For MgZnO2 (R3m), the pressure is sought at which a lattice parameter c of 15.55 Å is obtained, with a tolerance of 0.02 Å. All runs were carried out with PBEsol in VASP. Runs are possible at 0, 2, 4 and 8 GPa only, and no other settings were considered.

The search is started at 8 GPa, which yields 15.41 Å. The last value was found to be too low. This points to the side of 2 GPa, because pressure usually shortens the lattice parameters, and a value of 15.63 Å was obtained with that setting. A linear estimate from the last two runs places the target at about 4.2 GPa. The calculation is therefore performed at 4 GPa, the closest available setting, and yields 15.55 Å. The target of 15.55 Å is met at 4 GPa, where 15.55 Å is obtained.